Selecting among crystals that contain rubidium by elastic constant C13

The aim is a crystal among 11 crystals that contain rubidium whose elastic constant C13 is 31.6 GPa, within 1.0 GPa. The elastic constant C13 is obtained with MACE-MPA-0 in MACE for one candidate after another.

The table lists the volume per atom of each candidate from earlier calculations.

```
candidate            volume per atom (Å³)
Rb2KCr2AgO8 (P-3m1)                 18.26
RbSn2As3O12 (R-3)                   15.46
Rb3I2Br (P-3m1)                     48.47
RbKNb2O6 (R3m)                      14.07
Rb2AgI3 (P-3m1)                     42.40
RbTaCuN2 (P-4m2)                    18.01
RbCaInP2 (P-4m2)                    34.34
Rb3K3Bi2 (P-6m2)                    49.76
Rb5AuSb2 (R-3m)                     41.47
Rb4CuIrC4 (P-3m1)                   26.13
RbAlGeO4 (P6_3)                     16.72
```

Earlier data on crystals that contain rubidium show that the elastic constant C13 is mostly lower where the volume per atom is larger. This holds for crystals that contain rubidium and directs the search. Rb5AuSb2 comes first and gives an elastic constant C13 of 6.7 GPa. With the value too low, the next candidate is RbKNb2O6, with a smaller volume per atom (14.07 Å³). It yields 36.4 GPa. A linear estimate from the last two results gives a volume per atom of about 18.50 Å³. Of the remaining candidates, Rb2KCr2AgO8 (18.26 Å³) is closest. It yields 14.3 GPa. A straight line through the last two points suggests a volume per atom of about 14.98 Å³, so RbSn2As3O12, with 15.46 Å³, is next. It gives 35.8 GPa. Linear estimation places the target at a volume per atom near 16.01 Å³. Among the candidates left, RbAlGeO4 lies nearest, at 16.72 Å³, and its result is 32.1 GPa. This is the crystal sought. The search took five runs.